This page tracks a search through 15 crystals of four elements for a transverse speed of sound of 3.218 km/s within 0.100 km/s, with each candidate calculated separately in UPET at the PET-OMAD-S level. We start from the mean nearest-neighbour distance of each candidate, which earlier calculations provide, as shown in the following table.

| candidate | structure | mean nearest-neighbour distance (Å) |
|---|---|---|
| LaYPt4Si4 | Cmmm | 2.57 |
| YSc2Al3N6 | P3m1 | 2.14 |
| ZrMoCN | R3m | 2.20 |
| Ga5SbAs2P2 | R3m | 2.41 |
| HgSnTeSe | P4/mmm | 2.89 |
| ZrTiPd2Si4 | Pm | 2.45 |
| Al2GaSb2As | P3m1 | 2.55 |
| YScNi2Bi2 | P-4m2 | 2.71 |
| Ge6Sn2TeSe7 | Pm | 2.69 |
| SrCaMg4Sb4 | C2/m | 2.93 |
| BaSrLi2P2 | Imm2 | 2.76 |
| TaVWC3 | P3m1 | 2.14 |
| HfSi4GeN8 | R3m | 1.86 |
| HfTaCN | P4/mmm | 2.23 |
| TaNb2WO8 | Cmm2 | 2.00 |

Among crystals of four elements, a larger mean nearest-neighbour distance has mostly gone together with a lower transverse speed of sound in earlier results. We use this to choose the next candidate. The search begins with SrCaMg4Sb4, at 2.497 km/s. Below target. A candidate with a smaller mean nearest-neighbour distance is taken: YScNi2Bi2, mean nearest-neighbour distance = 2.71 Å, giving 2.461 km/s. The value for YScNi2Bi2 moved against the expected direction, so the mean nearest-neighbour distance is not all that counts here. We proceed with the remaining candidates. Because the result is too low, we choose Al2GaSb2As next, whose mean nearest-neighbour distance of 2.55 Å is smaller. Its value is 2.535 km/s. Because the result is too low, we choose ZrTiPd2Si4 next, whose mean nearest-neighbour distance of 2.45 Å is smaller. Its value is 2.436 km/s. The result for ZrTiPd2Si4 moved away from the target, against the rule of thumb, so the mean nearest-neighbour distance is clearly not all that counts. The search continues. Because the result is too low, we choose HfTaCN next, whose mean nearest-neighbour distance of 2.23 Å is smaller. Its value is 3.263 km/s. This crystal meets the tolerance, and the search closes after five runs.